The question here is at which pressure the mean nearest-neighbour distance of WSnO5 (Pmn2_1) reaches 1.9021 Å, within 0.0010 Å. We answer it with PBE calculations in SIESTA 5.4.2. Only a fixed set of settings is available for runs, namely 0, 3, 6 and 9 GPa.

We start at 0 GPa and get 1.9097 Å. We know that pressure usually brings the atoms closer together. With the current value too high, that points toward 6 GPa, which comes out at 1.8946 Å.

From a straight line through the last two points, the target should be at roughly 3.0 GPa. At 3 GPa, the nearest setting, we get 1.9019 Å. This is close enough to 1.9021 Å: 3 GPa gives 1.9019 Å. That makes three runs altogether.